The target is a band gap of 0.5 eV, within 0.1 eV. The candidates are 10 crystals that contain tin. Each is calculated in turn with LDA in Quantum ESPRESSO. The crystal structures were relaxed beforehand with PBE. The following table shows the mean atomic mass for each candidate. These values are known in advance.

```
candidate           mean atomic mass (u)
Ti2SnPbO6 (P4/mmm)                    52
Sn4SeS7 (R3m)                         65
Ti3Sn (Cu3Au type)                    66
SrSn2PbO6 (I-42m)                     63
Si2GeSnO8 (Pmmm)                      31
HfSi2SnO8 (I-4m2)                     40
TiSi2Ge4Sn (P-42m)                    64
HfSi2SnO8 (Cm)                        40
Sn3N4 (I-43d)                         59
Ge3Sn3N8 (P-6)                        49
```

We limit the rule to crystals that contain tin. For these, earlier results show that a higher mean atomic mass mostly means a smaller band gap. The next candidate is chosen accordingly. Si2GeSnO8 is calculated first. Its band gap is 1.7 eV. This is too high. So a crystal with a higher mean atomic mass comes next. That is Ge3Sn3N8, with a mean atomic mass of 49 u. It gives 0.5 eV. Ge3Sn3N8 meets the target with 0.5 eV. The search took two runs.